We want to know at which biaxial strain in the (001) plane the band gap of Ga4As3P (Amm2) comes to 0.656 eV, allowing 0.020 eV either way. LDA calculations in GPAW 26.7.0 will tell us. The atomic positions and cell shapes were relaxed with r2SCAN first. You can only run the calculation at the following settings: -3, -1.5, 0 and +1.5 %.

The first run, at 0 %, gives 0.576 eV.
We are below the target. To find out which direction helps, we run at +1.5 % as well, which gives 0.349 eV.
The last step went the wrong way, so the next run is on the other side, at −3 %. It gives 0.704 eV.
Since the results at −3 % and 0 % bracket the target, we try −1.5 %, which lies between them, and get 0.648 eV.
This lies within the tolerance of the target, so no further runs are needed.
By interpolation, the setting for exactly 0.656 eV is about −1.71 %.